## Biaxial strain in the (001) plane as a control on the in-plane stress of Fe (bcc)

Goal: an in-plane stress of 2.66 GPa for Fe (bcc), within 0.40 GPa, by choice of biaxial strain in the (001) plane. The runs are done with SevenNet-l3i5 in SevenNet 0.13.0. The choice of settings is limited to -3, -1.5, +1.5 and +3 %.

The first run, at +1.5 %, gives 1.70 GPa.
So far the result is too low. We know that more stretching needs more tensile stress. This points to +3 % as the next setting, which gives 3.83 GPa.
The settings +1.5 % and +3 % are neighbours, and the target of 2.66 GPa lies between their results. Neither result is within the tolerance. The closest is +1.5 %, with 1.70 GPa. A straight line between the two results reaches the target at about +2.2 %.